## Setting the density of PtRu3 (P-6m2) by variation of biaxial strain in the (0001) plane

Target: density of PtRu3 (P-6m2) equal to 15.12 g/cm³, within 0.02 g/cm³. The biaxial strain in the (0001) plane needed is found from PET-MAD-S 1.6 calculations in UPET. The available settings are limited to -1.5, -1, -0.5 and 0 %.

A first run at 0 % gives 14.81 g/cm³. Result so far: too low. It is known that stretching a crystal usually lowers its density. Accordingly, -1 % was run next and gave 15.01 g/cm³. A straight line through the last two runs reaches the target at about -1.55 %. The nearest available setting, -1.5 %, gives 15.12 g/cm³. The result lies within the tolerance of the target, so the search was ended after three runs.

A record of all runs, in chronological order, is given below.

\begin{tabular}{lr}
\hline
strain (\%) & density (g/cm³) \\
\hline
0 & 14.81 \\
-1 & 15.01 \\
-1.5 & 15.12 \\
\hline
\end{tabular}